The question addressed here is which of 11 crystals that contain arsenic has a transverse speed of sound of 3.7 km/s, within 0.1 km/s. The transverse speed of sound is calculated with LDA in GPAW 26.7.0, one candidate at a time. Values of the volume per atom, known from earlier calculations, are tabulated below for all candidates.

| candidate | volume per atom (Å³) |
|---|---|
| Al2InAs2P (I-4m2) | 23.03 |
| FeAs2 (Pnnm) | 14.39 |
| Na4MgZn3As4 (I-42m) | 19.65 |
| BAs (zinc blende) | 13.30 |
| Al2AsP (P-4m2) | 21.20 |
| Sc4Sb3As (Pm-3m) | 22.58 |
| BaMg2As2 (P-3m1) | 25.69 |
| GaAlAs2 (R3m) | 22.36 |
| In3AsP2 (Imm2) | 25.41 |
| Al4SbAs2P (P-42m) | 23.17 |
| RuAs2 (Pnnm) | 16.25 |

The choice is guided by earlier results for crystals that contain arsenic, in which those with a larger volume per atom mostly have a lower transverse speed of sound.

Starting with BAs, the calculation gives a transverse speed of sound of 5.0 km/s.

This is too high, so a crystal with a larger volume per atom is taken next: Al2AsP, whose volume per atom is 21.20 Å³. It gives 3.8 km/s.

This crystal is therefore the one sought, and the search ends.